**A wanted maximum zone-centre phonon frequency without LO shift for AlSb (wurtzite) by adjusting the biaxial strain in the (0001) plane**

The aim is the biaxial strain in the (0001) plane at which AlSb (wurtzite) has a maximum zone-centre phonon frequency without LO shift of 321.90 cm⁻¹, to within 0.60 cm⁻¹. Calculations use PBEsol in VASP. The available settings are -1.5, -0.75, 0, +0.75 and +1.5 %. No other setting can be run.

Starting at 0 %, the result is 319.13 cm⁻¹. Too low, but the direction is not yet clear from a single run. A second run at -1.5 % gives 325.24 cm⁻¹. The last two runs, joined by a straight line, point to about -0.68 %. At -0.75 %, the nearest available setting, the result is 322.11 cm⁻¹. That result is within the tolerance, and the search stops after three runs.

Taken together, the runs form the sequence shown in the table below, from first to last.

| strain (%) | max. phonon at Γ, no LO shift (cm⁻¹) |
|---|---|
| 0 | 319.13 |
| -1.5 | 325.24 |
| -0.75 | 322.11 |